The task is to determine the biaxial strain in the (0001) plane that brings the density of CdS (P3m1) to 4.666 g/cm³ within 0.020 g/cm³. All runs use PET-OMat-S in UPET. Calculations can be carried out for -3, -1.5, 0, +1.5 and +3 % only, and at no other setting.

The search starts at 0 %, which gives 4.587 g/cm³. The current value is too low. Since stretching a crystal usually lowers its density, the next run uses −3 %. It gives 4.753 g/cm³.

Drawing a straight line through the last two points puts the target near −1.4 %. The run at −1.5 %, the closest available setting, gives 4.669 g/cm³. The target of 4.666 g/cm³ is met within tolerance, and the search stops here.